**Searching films with (001) faces that contain oxygen for a chosen electron affinity**

This page tracks a search among 10 films with (001) faces that contain oxygen. The goal is an electron affinity of 1.624 eV, give or take 0.200 eV. Candidates are calculated one by one with HSE06 in VASP 6.6.1. We did not relax the structures again here. They had already been relaxed with PBE.

The table below shows the band gap for each candidate. These values come from earlier calculations.

```
candidate      crystal structure                    film  band gap (eV)
Ge5Se2O8(001)                  –  9 Å, Se at the surface            2.3
HfO2(001)               I4_1/amd                   7.9 Å            5.2
MgTi2O5(001)                Cmcm                  10.1 Å            3.9
SnO2(001)                 rutile                   8.1 Å            1.9
Ge5S2O8(001)                   –   9 Å, S at the surface            2.7
Mg2ZnO3(001)                Immm                  13.6 Å            2.8
HfTiO4(001)                 P2/c                   7.7 Å            3.8
GeO2(001)                      –   9 Å, O at the surface            3.6
Si2SnO6(001)                   –  8 Å, Sn at the surface            1.6
MgO(001)               rock salt                  12.7 Å            5.0
```

The choice is guided by earlier results for films with (001) faces that contain oxygen. They show that a larger band gap mostly comes with a smaller electron affinity.

The search begins with Mg2ZnO3(001), which gives 2.616 eV.

Above target. The next choice is GeO2(001), with a larger band gap of 3.6 eV. Its result is 5.736 eV.

Against expectation, GeO2(001) lands further from the target. Other factors besides the band gap play a role. Since the value is too high, we look for a larger band gap. HfO2(001) has 5.2 eV. It gives 1.714 eV.

The result is close enough to the target. So this crystal is the one we wanted.